Share of S replaced by Se and the formation energy of VReS4 (single layer)

The target was a formation energy of -0.7411 eV/atom, within 0.0100 eV/atom, for VReS4 (single layer), to be reached by choosing the share of S replaced by Se. The calculations were done with PBE in VASP. The settings open to the runs were limited to 0, 25, 50, 75 and 100 %.

The starting point was 0 %, where the value came out as -0.7969 eV/atom.

Starting from an extreme setting gave a value that was too low. With every remaining setting on one side, 25 % was tried next, and the result was -0.7417 eV/atom.

This met the target within the tolerance. In all, two runs were made.